Target minimum optical phonon frequency within crystals of three elements

This search goes through 13 crystals of three elements, one at a time, until one shows a minimum optical phonon frequency of 148.2 cm⁻¹ within 5.0 cm⁻¹. Method: r2SCAN in the unnamed code.

The candidates, with volume per atom as known from earlier calculations:

| candidate | volume per atom (Å³) |
|---|---|
| ScVN2 (R-3m) | 9.8 |
| Ta2NbN3 (P-6) | 11.4 |
| LaAl3Pt (I4mm) | 20.4 |
| Sc5GaN6 (P-6m2) | 13.0 |
| GeSnS4 (I-4) | 26.5 |
| Cd4Te3Se (P-4m2) | 33.6 |
| Li3PO4 (Pmn2_1) | 9.6 |
| Lu2YN3 (Immm) | 13.7 |
| YGa5Co (P4/mmm) | 16.9 |
| TiGe3O8 (Pmmm) | 9.6 |
| CuInS2 (R3m) | 21.2 |
| Na3VO4 (I-42m) | 14.7 |
| AlCu2Au (Heusler) | 13.7 |

Earlier results for crystals of three elements show that those with a larger volume per atom mostly have a lower minimum optical phonon frequency. This guides the choice.

A first calculation for Na3VO4 gives 136.4 cm⁻¹. To raise the result, the next crystal has a smaller volume per atom: Sc5GaN6, at 13.0 Å³. Its calculation gives 130.4 cm⁻¹. Contrary to the rule of thumb, Sc5GaN6 moved away from the target, so the volume per atom is not all that matters. The search continues. To raise the result, the next crystal has a smaller volume per atom: ScVN2, at 9.8 Å³. Its calculation gives 205.7 cm⁻¹. The last two results give a linear estimate of about 12.2 Å³ for the volume per atom. Among the remaining crystals Ta2NbN3 is closest, at 11.4 Å³. It gives 151.2 cm⁻¹. Found after four runs: this crystal is within the tolerance of the target value.